The task is to find, among 11 films that contain indium, one with a surface energy of 0.77 J/m² ± 0.06 J/m². The candidates are calculated one after another with PBEsol in Quantum ESPRESSO. For each candidate, the table lists the mean nearest-neighbour distance obtained in earlier calculations.

```
candidate         crystal structure    film  mean nearest-neighbour distance (Å)
AlIn4N5(110)                   C2/m  12.1 Å                               2.1217
MgTiIn2N4(11-20)              P-6m2   3.5 Å                               1.9744
GaInSb2(11-20)                 P3m1   4.5 Å                               2.6471
In2S3(0001)                    R-3c   8.8 Å                               2.5723
Ga2InAsP2(010)                 Imm2   8.0 Å                               2.4021
GaIn3P4(11-20)                  R3m   4.1 Å                               2.4144
Y2Sc2InN5(010)                 Immm   4.7 Å                               2.2037
In2AsP(11-20)                  R-3m   5.9 Å                               2.7062
Al3Ga2InN6(010)                  Cm  14.4 Å                               1.8932
In2NiAgPd(11-20)               P3m1   8.7 Å                               2.6229
AlIn2Sb3(100)                 I-4m2   9.1 Å                               2.7385
```

For films that contain indium, earlier results suggest that a larger mean nearest-neighbour distance usually comes with a lower surface energy, so the choice follows that trend. We start with AlIn2Sb3(100), which gives 0.49 J/m². The last value is too low. Choosing a smaller mean nearest-neighbour distance leads to In2NiAgPd(11-20), with a mean nearest-neighbour distance of 2.6229 Å, which gives 1.13 J/m². The last two points, taken on a straight line, give about 2.6879 Å as the mean nearest-neighbour distance for the target. The nearest remaining crystal is In2AsP(11-20), at 2.7062 Å, and it yields 0.81 J/m². This crystal is the one sought, and the search ends.